For SiC (wurtzite), where does the volume per atom hit 10.043 Å³, to within 0.030 Å³, as we vary the pressure? We find out with PBE in VASP. What we have to work with is a fixed set of settings, namely 0, 5, 10 and 15 GPa.

We start at 0 GPa, which gives 10.501 Å³.

What we have so far is too high. Physics helps here: pressure lowers the volume per atom. Following that, the next setting is 10 GPa, and it gives 10.057 Å³. That is close enough, and with two runs made the search is finished.